## Finding the number of layers that gives ZrS2 (CdI2 type) a wanted electron affinity

Our aim is to tune the number of layers until the electron affinity of ZrS2 (CdI2 type) equals 5.489 eV within 0.004 eV, with every step computed using LDA in SIESTA 5.4.2. Before these calculations, the crystal structures had been relaxed with a different method, namely r2SCAN+D3(BJ). For this question we are restricted to runs at 1, 2, 3 and 5 layers.

We begin at 1 layer, where the calculation yields 5.446 eV. The first run already used a setting at one end of the available range, and its value came out too low. Only settings on one side of it are therefore left to try, so the search moves on to 3 layers, which gives 5.511 eV. With the target enclosed by the runs at 1 layer and 3 layers, the next choice is 2 layers, between these two settings. There the result is 5.490 eV. This lies within the tolerance of the target, so the search ends here.